**ScGaO3 (R32): setting the band gap with the biaxial strain in the (0001) plane**

We want to find the biaxial strain in the (0001) plane at which ScGaO3 (R32) has a band gap of 3.452 eV, give or take 0.040 eV. To find it, we run PBE calculations in VASP. The available settings are limited to -2.4, -1.2, 0, +1.2 and +2.4 %.

We start at 0 % and get 3.650 eV.

That is too high, and a single run doesn't tell us which way to go, so a second run is made at +1.2 %. It gives 3.435 eV.

The result falls within the tolerance, so the search is finished after two runs.